With PBE+D3(BJ) in GPAW, the electron affinity of 11 sheets that contain bromine is calculated in turn to find one within 0.05 eV of 5.14 eV.

The table lists the band gap of each candidate from earlier calculations.

| candidate | form | band gap (eV) |
|---|---|---|
| ScAgBr4 | 2 layers | 1.3 |
| In2PBr | single layer | 0.3 |
| GaSBr | 2 layers | 1.4 |
| NiBr2 | turned 180°, Br over Br | 0.7 |
| CdHgBr4 | 2 layers | 2.1 |
| CaCdBr4 | 3 layers | 3.2 |
| BiBr3 | single layer | 3.0 |
| CuTeBr | single layer | 0.8 |
| LiCuBr2 | single layer | 2.4 |
| AgSbBr4 | 3 layers | 1.4 |
| SrPbI2Br2 | 2 layers | 2.8 |

The choice is guided by earlier results for sheets that contain bromine: where the band gap is larger, values of electron affinity are mostly lower.

First comes SrPbI2Br2, which gives 3.80 eV. That is too low, so a crystal with a smaller band gap comes next: NiBr2, with 0.7 eV. It gives 5.16 eV. This is the crystal that was looked for, and the search ends.